This section identifies which of 9 crystals of two elements has a minimum optical phonon frequency of 56.68 cm⁻¹, within 6.00 cm⁻¹. The minimum optical phonon frequency is calculated for one candidate at a time with PBE in the unnamed plane-wave code. Earlier calculations give the volume per atom of each candidate, as listed in the following table.

\begin{tabular}{lrr}
\hline
candidate & structure & volume per atom (Å³) \\
\hline
ReW3 & P2/m & 15.850 \\
Ca3In2 & P4/mbm & 32.067 \\
ZrC & R3m & 16.338 \\
Ti3Ir & Pm-3n & 15.775 \\
Ta5O12 & C2 & 17.028 \\
NiO & P4\_2/mmc & 10.028 \\
Ni2Si & antifluorite & 12.539 \\
ZrSi2 & Fddd & 16.653 \\
SnC & R3m & 16.437 \\
\hline
\end{tabular}

In earlier work on crystals of two elements, crystals with a larger volume per atom were mostly found to have a lower minimum optical phonon frequency. The search uses this tendency to select candidates. For the first candidate, ReW3, the calculation gives 104.42 cm⁻¹. Since the result is too high, ZrSi2 is chosen next for its larger volume per atom (16.653 Å³). Its calculation yields 160.46 cm⁻¹. For ZrSi2, the value departs from the target rather than approaching it. The volume per atom thus accounts for only part of the variation, and further candidates are needed. A result above the target calls for a crystal with a larger volume per atom. The next candidate, Ca3In2 (32.067 Å³), gives 60.60 cm⁻¹. With its result inside the tolerance, this crystal is the one sought, and no further candidates are examined.